# The strain along the line at right angles to a shortest lattice vector under uniaxial stress at which Ga4SeS3 (single layer) reaches a target mean nearest-neighbour distance

At which strain along the line at right angles to a shortest lattice vector under uniaxial stress does the mean nearest-neighbour distance of Ga4SeS3 (single layer) reach 2.3570 Å, within 0.0009 Å? r2SCAN calculations in VASP answer this. Only -1.6, -0.8, 0, +0.8 and +1.6 % are available as settings for the runs.

The search begins at 0 %, which gives 2.3531 Å. We know that stretching a crystal usually moves its atoms apart. With the current value too low, this points to +0.8 %, which yields 2.3564 Å. That is close enough to the target 2.3570 Å, and the search ends. It takes two runs in total.